**Locating a wanted effective hole mass among crystals of four elements**

This entry searches 10 crystals of four elements for an effective hole mass of 1.3 mₑ within 0.1 mₑ, calculating one candidate at a time by RPBE in SIESTA 5.4.2. The structures used here had been relaxed beforehand with PBE, not with the method of the calculations themselves. I list the band gap of each candidate as found in earlier calculations.

```
candidate           band gap (eV)
ScPb2BiO6 (Imm2)            1.345
Na3Li2Ag3Se4 (Cm)           0.540
ScNbSi2O8 (I-4m2)           2.787
Al2In4As3P3 (P3m1)          0.622
LiTa2AgO6 (Cmmm)            1.665
Ca2TaSbO6 (I4/m)            1.698
Cd2HgSeS2 (P3m1)            0.455
ZrHfGe2O8 (Pm)              3.720
HfTi2Ge3O9 (P4mm)           1.505
Mg2Zn2HgTe5 (R3m)           0.889
```

Earlier results for crystals of four elements show that those with a larger band gap mostly have a larger effective hole mass, and I use this to guide the choice.

For Mg2Zn2HgTe5, the first candidate, the result is 0.3 mₑ. Since the result lies below the target, I choose a candidate with a larger band gap. It is Ca2TaSbO6 (1.698 eV), and the result is 0.4 mₑ. The result stays under the target, so the next candidate should have a larger band gap. For ScNbSi2O8, with 2.787 eV, I get 2.5 mₑ. The search ends without a match. From the results so far and the rule that guided the search, the wanted crystal should have a band gap between 1.698 eV and 2.787 eV, but none of the untried candidates falls in that range. The closest result was that of Ca2TaSbO6, at 0.4 mₑ.